This section seeks the biaxial strain in the (0001) plane for which Al4NiPt3 (R3) attains a minimum optical phonon frequency of 93.07 cm⁻¹, allowing a deviation of 0.40 cm⁻¹. The minimum optical phonon frequency is calculated with r2SCAN using the unnamed plane-wave code. Runs were possible at -0.5, 0, +0.5 and +1 % only, and the discussion below is confined to these settings.

A first run is made at 0 %, yielding 99.09 cm⁻¹. The value lies above the target. To establish the direction of the dependence, the calculation is repeated at -0.5 %, where the result is 101.83 cm⁻¹. A linear estimate based on the last two runs places the target near +1.10 %. The closest setting that can be used is +1 %, and there the result is 93.01 cm⁻¹. With this result, the target of 93.07 cm⁻¹ is met within the tolerance, and the search concludes after three runs.